A search for a target lattice parameter a of Si5Ge6Sn (Pm) by adjusting the share of Ge replaced by C

The question here is which share of Ge replaced by C brings the lattice parameter a of Si5Ge6Sn (Pm) to 5.655 Å within 0.060 Å. It is answered with PET-MAD-S 1.6 calculations in UPET 0.3.1. At settings other than 0, 16.7, 83.3 and 100 %, no runs could be done.

Starting at 100 % gives a value of 5.497 Å. With the first run at the limit of the range and its value too low, only the settings on the far side were left to try. 16.7 % came next and gave 6.669 Å. From a straight line through the last two runs, the target should be reached near 89 %. The run at 83.3 %, the nearest available setting, gives 5.772 Å. Settings 83.3 % and 100 % are neighbours, and their results bracket 5.655 Å. Since neither result falls within the tolerance, no setting was found. The closest result, 5.772 Å, belongs to 83.3 %. A linear estimate places the target at about 90 %.